The candidates are 8 crystals of space group I-4m2. The goal is a formation energy of -3.18 eV/atom, within 0.10 eV/atom. Each candidate is calculated separately with SevenNet-0+D3(BJ) in SevenNet.

The following table lists the volume per atom of each candidate. These values come from earlier calculations.

```
candidate  volume per atom (Å³)
Ga5In2N7                   12.6
ZrHfSi2O8                  11.0
HfSiO4                     11.5
Al3As2P                    21.9
Lu2AsPO8                   12.0
Ge2CO2                     11.9
Ga3As2P                    21.9
In3As2P                    27.3
```

In earlier results for crystals of space group I-4m2, the volume per atom and the formation energy mostly rise together. Candidates with a larger volume per atom are therefore expected to have a higher formation energy. This guides the choice.

Candidate one is Al3As2P. It yields -0.48 eV/atom.

The result lies above the target. The search moves to a smaller volume per atom. The next candidate is ZrHfSi2O8, with 11.0 Å³. It yields -3.24 eV/atom.

The target of -3.18 eV/atom is met by this crystal. The search stops after two runs.